Runs with r2SCAN+D3(BJ) in VASP are used to determine the biaxial strain in the (001) plane at which WMo3Te4S4 (Pm) has a density of 7.001 g/cm³, within 0.005 g/cm³. Results can only be obtained for 0, +0.5, +1 and +1.5 %.

Starting at 0 %, the result is 7.089 g/cm³. At this stage the result is too high. It is known that stretching a crystal usually lowers its density, so the search moved to +1 %, which gave 7.027 g/cm³. A straight line through the last two runs reaches the target at about +1.42 %. The nearest available setting is +1.5 %, which gives 6.998 g/cm³. This lies within the tolerance, so the search ends here.